We determine the strain along [110] under uniaxial stress at which RbZn4As3 (P4/mmm) attains a transverse strain of 0.3 % to within 0.1 %, using PBEsol+D3(BJ) in VASP. Calculations are available only at -1.6, -0.8, +0.8 and +1.6 %.

We start at +1.6 % and obtain -0.6 %. The value obtained so far is too low. It is known that a crystal that is stretched in one direction usually shrinks across it, so the search moves to -0.8 % and obtains 0.3 %. This value falls inside the tolerance, which concludes the search.